We want the strain along [1-100] under uniaxial stress that brings the transverse strain of NbSiC2 (R3m) to -0.182 %, give or take 0.040 %. Calculations with PBEsol, run in VASP, are used to find it. The set-up allows -1.5, -0.75, +0.75 and +1.5 % only, so any answer has to come from one of these.

We begin at -1.5 %, which gives 0.366 %.

+0.75 % was chosen next because a crystal that is stretched in one direction usually shrinks across it and the last value was too high. It comes out at -0.176 %. That is near enough to -0.182 %. Search finished after two runs.